A screen of crystals that contain lead for a chosen maximum zone-centre phonon frequency without LO shift

Using UPET with PET-MAD-S 1.6, we go through 10 crystals that contain lead, one at a time, to find a maximum zone-centre phonon frequency without LO shift of 530.3 cm⁻¹ within 20.0 cm⁻¹.

For each candidate, the mean nearest-neighbour distance is known from earlier calculations and appears below.

```
candidate,mean nearest-neighbour distance (Å)
Sn2Pb3SeS4 (R3m),2.9605
Si3Ge3PbC (Cm),2.1559
GeSnPb3C3 (Pm),2.3209
Sn5PbS6 (C2/m),2.8636
Pb4Bi2PN (Amm2),2.8139
CdSn2Pb2Te5 (P4mm),3.0673
SnPbTe2 (P4/mmm),3.2348
Mg2PbSeS2 (P3m1),2.5524
Pb5TeSe2S2 (I4mm),2.9527
KPb2PCl2 (P-6m2),3.0110
```

Earlier results for crystals that contain lead show that those with a larger mean nearest-neighbour distance mostly have a lower maximum zone-centre phonon frequency without LO shift. We use this to guide the choice.

1. Our first calculation is for Sn2Pb3SeS4, and it gives a maximum zone-centre phonon frequency without LO shift of 245.2 cm⁻¹.
2. We need to go up, so we try a smaller mean nearest-neighbour distance: GeSnPb3C3 at 2.3209 Å, which gives 494.4 cm⁻¹.
3. The last two results, joined by a straight line, call for a mean nearest-neighbour distance of about 2.2288 Å. We take Si3Ge3PbC, the nearest remaining match at 2.1559 Å, and get 720.2 cm⁻¹.

This search ends without a hit. The guiding rule, together with the three runs made, suggests a mean nearest-neighbour distance somewhere from 2.1559 Å to 2.3209 Å, yet every candidate left to try sits outside that range. The nearest value came from GeSnPb3C3, at 494.4 cm⁻¹.